Among 11 crystals of two elements, one with a maximum zone-centre phonon frequency without LO shift of 205.8 cm⁻¹ ± 30.0 cm⁻¹ is to be found. PET-OMAD-S calculations in UPET 0.3.1 are made for one candidate at a time. The candidates are listed with their known mean atomic mass.

```
candidate   structure  mean atomic mass (u)
Hg7Pd            Pmm2                188.82
LuPt3      Cu3Au type                190.05
Pb3C               Pm                158.40
Si3Ge            P2/m                 39.22
LaHg2          P6/mmm                180.03
ZnSe         wurtzite                 72.18
Ti2O        CdI2 type                 37.24
BaO2           I4/mmm                 56.44
NbB2           P6/mmm                 38.18
NaHg2          P6/mmm                141.39
ZrB2           P6/mmm                 37.61
```

For crystals of two elements, earlier results indicate that the maximum zone-centre phonon frequency without LO shift is mostly lower when the mean atomic mass is higher. This trend was applied when selecting candidates.

ZrB2 is calculated first, and its maximum zone-centre phonon frequency without LO shift comes out as 739.6 cm⁻¹.

Since the value is too high, a higher mean atomic mass is looked for. NaHg2 (141.39 u) is chosen and gives 128.3 cm⁻¹.

Since the value is too low, a lower mean atomic mass is looked for. BaO2 (56.44 u) is chosen and gives 885.1 cm⁻¹.

With the result above the target, ZnSe is calculated next, as its mean atomic mass of 72.18 u is higher. This yields 213.0 cm⁻¹.

The target of 205.8 cm⁻¹ is met within the tolerance, so this crystal is the one that was looked for.